### Finding the biaxial strain in the (11-20) plane at which Os4Si3Ge (R3) reaches a target in-plane stress

For Os4Si3Ge (R3), an in-plane stress of -13.854 GPa is wanted, within 1.000 GPa. The biaxial strain in the (11-20) plane that gives it is found from PBEsol calculations in VASP. Only the settings -3, -1.5, +1.5 and +3 % are available for runs.

First, +1.5 % is tried. It gives 6.025 GPa. The present value is too high. The side to search is set by a known relation: more stretching needs more tensile stress. Accordingly -3 % is used. It yields -13.663 GPa. This lies within the tolerance of the target. The search is finished after two runs.